We're looking through 11 films with (11-20) faces for an electron affinity of 2.964 eV, with a tolerance of 0.100 eV. The electron affinity of each candidate is calculated with vdW-DF-cx in SIESTA 5.4.2 as we go. Just so it's clear where the structures come from, they had been relaxed with PBE beforehand, not with the method used for these values.

We can write down the band gap for each candidate, since earlier calculations already give it:

| candidate | crystal structure | film | band gap (eV) |
|---|---|---|---|
| CdHgSeS(11-20) | P3m1 | 8.6 Å | 1.38 |
| ZnSiN2(11-20) | R3m | 9.2 Å | 1.20 |
| Zn2CdHgS4(11-20) | P3m1 | 10.0 Å | 1.67 |
| GaInN2(11-20) | R3m | 6.8 Å | 0.85 |
| Ga3AsP2(11-20) | P3m1 | 7.9 Å | 1.20 |
| InCuO2(11-20) | R-3m | 6.7 Å | 0.31 |
| Ga2InAs3(11-20) | P3m1 | 4.2 Å | 1.63 |
| BaSrO2(11-20) | R-3m | 9.6 Å | 1.73 |
| AlBN2(11-20) | P3m1 | 7.1 Å | 2.11 |
| Al3Ga2N5(11-20) | – | 8 Å, Ga at the surface | 2.36 |
| Sc2Al3N5(11-20) | – | 8 Å, Sc at the surface | 2.30 |

Going by earlier results for films with (11-20) faces, those whose band gap is larger mostly have an electron affinity that is smaller. That steers the next pick.

The first candidate is GaInN2(11-20), and it gives 4.474 eV.

The value is too high. A crystal with a larger band gap is taken next, Ga2InAs3(11-20) (1.63 eV), and gives 3.583 eV.

From a straight line through the last two results, we'd want a band gap around 2.17 eV. That points to AlBN2(11-20) (2.11 eV), with a result of 2.925 eV.

So the search is over, since this crystal is the one being looked for.